We search for the share of Ta replaced by Nb that brings the volume per atom of Ta2O5 (Pmmn) to 14.307 Å³, within 0.020 Å³, using MACE-MPA-0 calculations in MACE. Runs can be made at 25, 50, 75 and 100 % and at no other settings.

At 100 %, the first run yields 14.719 Å³. With the value of the first run too high at the extreme setting, the search can proceed in one direction only. It continues with 50 %, giving 14.444 Å³. Fitting a straight line to the last two runs puts the target near 25 %. At 25 %, the nearest available setting, the result is 14.310 Å³. The result meets the target of 14.307 Å³ within tolerance, so the search stops here, after three runs.